The objective is a density of 5.765 g/cm³ for ZnCdTeSe (Pmm2), to within 0.005 g/cm³, by adjusting the strain along [010] under uniaxial stress. Each run is a PBEsol calculation in GPAW. Calculations are available only at the following settings: -2, -1, 0, +1 and +2 %.

At 0 %, the initial run gives 5.734 g/cm³. The value so far is too low. Since stretching a crystal usually lowers its density, the next run uses -2 %, which gives 5.778 g/cm³.

From a straight line through the previous two points, the target should be reached at roughly -1.4 %. The next run, at -1 %, gives 5.755 g/cm³. No setting is found. The target of 5.765 g/cm³ falls between the results of -2 % and -1 %, which are adjacent settings, and neither is within the tolerance. The result for -1 %, 5.755 g/cm³, is the closer of the two. Linear interpolation gives about -1.4 % as the setting that would meet the target.